## Determining the biaxial strain in the (100) plane that yields a target in-plane stress in TiSiO4 (I4_1md)

The question considered here is which biaxial strain in the (100) plane brings the in-plane stress of TiSiO4 (I4_1md) to -10.53 GPa, to within 1.00 GPa. It is answered by calculations in MACE with MACE-MPA-0. Runs were possible at -1.5, -0.75, +0.75 and +1.5 % only, and the discussion below is confined to these settings.

The first calculation, at +1.5 %, gives 8.90 GPa.

At +0.75 %, the calculation gives 4.64 GPa. This setting was selected because the preceding value was too high and because more stretching needs more tensile stress.

A straight line through the last two results reaches the target at about -1.92 %. The nearest available setting is -1.5 %, which gives -10.41 GPa.

This is sufficiently close to the target value of -10.53 GPa, and the search ends here.